## Tuning the strain normal to the plane of LiSbSe2 (I4_1/amd) by biaxial strain in the (100) plane

The aim is to find the biaxial strain in the (100) plane at which LiSbSe2 (I4_1/amd) has a strain normal to the plane of 0.335 %, to within 0.040 %. The runs use PBE in SIESTA 5.4.2. Only the settings -1.5, -0.75, +0.75 and +1.5 % are available, so the search is limited to these values.

At -1.5 %, the first result is 0.425 %. The value so far is too high. Since a crystal that is stretched in a plane usually gets thinner across it, we move to +0.75 %, which gives -0.209 %. The target lies between the results at -1.5 % and +0.75 %, so we run at -0.75 %, which lies between them. It gives 0.212 %. Between the neighbouring settings -1.5 % and -0.75 % lies the target of 0.335 %, and neither result is within the tolerance. The nearest is -1.5 %, at 0.425 %. Linear interpolation between the two results places the target at roughly -1.18 %.